### The in-plane stress of LiInO2 (I4_1/amd) as a function of biaxial strain in the (001) plane

At which biaxial strain in the (001) plane does the in-plane stress of LiInO2 (I4_1/amd) come to -3.87 GPa, within 0.60 GPa? We answer this with calculations using PBEsol in VASP. Only the settings -3, -1.5, +1.5 and +3 % were available for the calculations.

The search begins at +1.5 %, with a result of 3.14 GPa. The value so far is too high. Since more stretching needs more tensile stress, the next setting should lie on the side that corrects this, so we try -3 %, which gives -6.82 GPa. A straight line through the last two runs reaches the target at about -1.7 %. The nearest available setting is -1.5 %, which gives -3.47 GPa. That is close enough to the target of -3.87 GPa, and the search stops after three runs.